This entry seeks the pressure at which Hf3Ti3C4 (P3m1) has a density of 9.64 g/cm³. A deviation of 0.04 g/cm³ is accepted. The runs use WC in SIESTA 5.4.2. The permitted settings are 0, 4, 8, 12 and 16 GPa. Runs at other settings are not possible.

The search starts at 0 GPa. The value there is 8.82 g/cm³. The result up to now is too low. The relevant fact is that pressure raises the density. This points toward 8 GPa. At 8 GPa the value is 9.27 g/cm³.

A straight line through the last two runs reaches the target at about 14.6 GPa. The nearest available setting is 16 GPa. It gives 9.67 g/cm³. This is close enough to the target. No further runs are needed.